This entry records a search for the shear strain between [001] and [110] at which NbAs (I4_1md) attains a mean nearest-neighbour distance of 2.588 Å to within 0.001 Å, using PBEsol in the unnamed code. Calculations for this entry are available only at 0, +1.12, +2.25 and +3.38 %.

The first run, at 0 %, gives 2.603 Å.

Too high at the extreme setting, so the next run moves inward. At +2.25 % the result is 2.592 Å.

Taking a straight line through the previous two runs, the target falls at about +3.1 %, and the closest setting that can be used, +3.38 %, produces 2.587 Å.

This meets the target of 2.588 Å within the tolerance, and the search is complete.